## Worked example: finding the number of layers at which GaS (R-3m) reaches a chosen ionisation energy

Let us find the number of layers at which GaS (R-3m) reaches an ionisation energy of 5.96 eV, to within 0.03 eV. We try settings one at a time, calculating each with Quantum ESPRESSO at the PBEsol+D3(BJ) level. A relaxation with PBE+D3(BJ) provided the crystal structures for these calculations. Keep in mind that results can be obtained for 1, 2, 3 and 4 layers only, so those are the settings we can check.

We start at 1 layer. The result is 6.28 eV. We began at one end of the range and got a value above the target. The search can only continue in one direction now. Trying 2 layers gives 5.94 eV. The result falls within the tolerance, so the search is finished after two runs.